Reaching a chosen change in volume per atom in CsOs2O6 (Fd-3m) by adjusting pressure

Calculations with r2SCAN in VASP are used to determine the pressure at which the change in volume per atom of CsOs2O6 (Fd-3m) comes to -3.68 %, within a tolerance of 0.20 %. The settings available for the runs are limited to 3, 6, 9 and 12 GPa.

A first calculation at 12 GPa returns -6.92 %. The first run already used a setting at one end of the available range, and its value came out too low. Only settings on one side of it are therefore left to try, so the search moves on to 9 GPa, which gives -5.39 %.

If the last two results are joined by a straight line, the target falls at about 5.6 GPa. The closest setting on offer is 6 GPa, which gives -3.74 %. With this result inside the tolerance, the search stops, having taken three runs in total.